Question for this entry: at which strain along [11-20] under uniaxial stress does the density of CoIr (R-3m) come to 16.01 g/cm³ (within 0.01 g/cm³)? I answer it with PBE runs in GPAW. I can only run the calculations at -0.8, 0, +0.8 and +1.6 %.

Run 1 at -0.8 %: 16.21 g/cm³. So far the result is too high. I know that stretching a crystal usually lowers its density, so the next setting to try was +0.8 %. It gave 16.07 g/cm³. The linear estimate from the last two runs is about +1.49 %. I used +1.6 %, the closest setting, and got 16.01 g/cm³. That matches 16.01 g/cm³ within tolerance. Done.